Using Quantum ESPRESSO with vdW-DF3-opt1, the minimum direct gap is calculated for one candidate at a time, to find which of 9 crystals that contain phosphorus has a value of 0.5 eV, within 0.1 eV.

The following table shows the formation energy of the candidates, which is known from earlier calculations.

| candidate | formation energy (eV/atom) |
|---|---|
| BaMg2AsP (P3m1) | -1.008 |
| GaB2SbP2 (P3m1) | 0.031 |
| Li2AgPSe4 (I-42m) | -0.532 |
| CaMg2AsP (P3m1) | -1.019 |
| PTeI (P3m1) | -0.135 |
| Be2SiSnP4 (I-4) | -0.323 |
| GaAlP2 (I-42d) | -0.526 |
| AlB2SbP2 (P3m1) | -0.021 |
| SrMg2AsP (P3m1) | -1.032 |

Among crystals that contain phosphorus, the minimum direct gap has mostly been found to decrease as the formation energy becomes higher in earlier results, so this helped decide which candidate to try next.

The search starts with Be2SiSnP4, which gives 1.2 eV.

The value is too high. The next choice is therefore GaB2SbP2, which has a higher formation energy of 0.031 eV/atom, and its result is 0.4 eV.

This is within the tolerance of the target, so this crystal is the one that was looked for.